## Step by step: choosing the biaxial strain in the (0001) plane for a wanted maximum zone-centre phonon frequency without LO shift in WMoS4 (P-6m2)

Here we want to know what biaxial strain in the (0001) plane brings the maximum zone-centre phonon frequency without LO shift of WMoS4 (P-6m2) to 463.7 cm⁻¹, within a tolerance of 0.5 cm⁻¹. Each step is a calculation with PET-OMat-S+D3(BJ) using UPET. You cannot pick any value you like here. Runs are possible at -2, -1, 0, +1 and +2 %, and at no other settings.

The first calculation, at 0 %, gives 460.0 cm⁻¹. That is too low. With only one run, we do not yet know which way to go, so a second run is made at +1 %. It gives 456.9 cm⁻¹. From the last two runs, a linear estimate puts the target at roughly -1.2 %. We take -1 %, the nearest available setting, and obtain 463.5 cm⁻¹. Here the result matches the target of 463.7 cm⁻¹ within the tolerance, and the search ends.